Which of 11 crystals that contain zinc has an effective hole mass of 0.688 mₑ, to within 0.030 mₑ? To answer this, the effective hole mass is calculated for individual candidates in turn, using LDA in CP2K. The table below lists the band gap of each candidate, as known from earlier calculations.

```
candidate	band gap (eV)
ZnAlGaSe4 (I-4)	1.8
La2ZrZnO6 (R-3)	3.9
Zn4Te3Se (Pmm2)	1.0
MgZnCdS3 (C222_1)	1.8
ZnO (wurtzite)	0.7
Zn5Te2Se2S (Imm2)	1.0
MgZn2O3 (Cmc2_1)	1.4
Zn2CdBr4F2 (I4/mmm)	1.5
MgZnSe2 (Pmc2_1)	1.7
Zn3CdHgS5 (R3m)	0.6
V2ZnO6 (C2/m)	2.0
```

The selection relies on a trend seen in earlier results for crystals that contain zinc: those with a larger band gap mostly have a larger effective hole mass. A first calculation, for Zn4Te3Se, gives 0.194 mₑ. Since the result falls short of the target, the next candidate should have a larger band gap. This is V2ZnO6 (2.0 eV), which gives 1.132 mₑ. Using a linear estimate from the last two results, the target corresponds to a band gap of about 1.5 eV. Zn2CdBr4F2 is closest with 1.5 eV, and its calculation yields 0.820 mₑ. Drawing a straight line through the two most recent results gives a band gap of roughly 1.3 eV. Among those left, MgZn2O3 (1.4 eV) is nearest and yields 0.703 mₑ. The crystal sought has thus been found after four runs.